## Finding the strain along [100] under uniaxial stress that gives TiMo5 (P4/mmm) a chosen density

At which strain along [100] under uniaxial stress does the density of TiMo5 (P4/mmm) reach 9.175 g/cm³, within 0.008 g/cm³? This is answered by calculations with PBE in VASP. Calculations are available only at the following settings: -2, -1, 0, +1 and +2 %.

We begin at 0 %, which yields 9.232 g/cm³. So far the result is too high. It is known that stretching a crystal usually lowers its density. The search therefore continues with +2 %, and the calculation returns 9.152 g/cm³. The last two runs, joined by a straight line, point to roughly +1.4 %. The closest setting that can be used is +1 %, and it yields 9.192 g/cm³. The target of 9.175 g/cm³ lies between the results for +1 % and +2 %, which are neighbouring settings, but neither result is within the tolerance. The closest is +1 %, with 9.192 g/cm³. A straight line between the two results reaches the target at about +1.4 %.

All runs of this procedure are summarised in the following table, in chronological order.

\begin{tabular}{lr}
\hline
strain (\%) & density (g/cm³) \\
\hline
0 & 9.232 \\
2 & 9.152 \\
1 & 9.192 \\
\hline
\end{tabular}